Which of 9 crystals that contain indium has a maximum zone-centre phonon frequency without LO shift of 708 cm⁻¹, within 9 cm⁻¹? We calculate the maximum zone-centre phonon frequency without LO shift for one candidate at a time, with vdW-DF-cx in SIESTA 5.4.2. Earlier calculations give the mean nearest-neighbour distance of each candidate. The table lists them.

\begin{tabular}{lrr}
\hline
candidate & structure & mean nearest-neighbour distance (Å) \\
\hline
In2Pb & antifluorite & 3.172 \\
AlInSbAs & Pmm2 & 2.602 \\
AlIn2P3 & P-3m1 & 2.658 \\
In2Ge & antifluorite & 2.971 \\
InCuAgRh & Pmmm & 2.722 \\
In2SbAs & P-4m2 & 2.724 \\
Ga3InTe2Se2 & P3m1 & 2.594 \\
MgIn3 & Cu3Au type & 3.264 \\
AlInO3 & R-3c & 1.954 \\
\hline
\end{tabular}

Among crystals that contain indium, a larger mean nearest-neighbour distance mostly goes with a lower maximum zone-centre phonon frequency without LO shift, according to earlier results. The search uses this to pick the next candidate.

For InCuAgRh, the first candidate, the maximum zone-centre phonon frequency without LO shift is 225 cm⁻¹.

That is too low. So the next crystal should have a smaller mean nearest-neighbour distance. We pick AlInO3, with 1.954 Å. It gives 704 cm⁻¹.

That is close enough to 708 cm⁻¹. The search among the crystals ends here.